## Target volume per atom of B2SbAs (Cm): scan over strain along [100] under uniaxial stress

The task was to find the strain along [100] under uniaxial stress at which the volume per atom of B2SbAs (Cm) reached 16.04 Å³, within 0.02 Å³. This was answered with calculations using PBEsol in VASP 6.6.1. The available settings were 0, +1, +2 and +3 %, and no runs were made at other values.

A first run was made at +2 %. It gave 15.93 Å³.

So far the value had been too low. It is established that stretching a crystal usually gives it more volume, so +3 % was chosen for the next run, and it gave 16.03 Å³. This was close enough to the target, and we stopped the search at that point.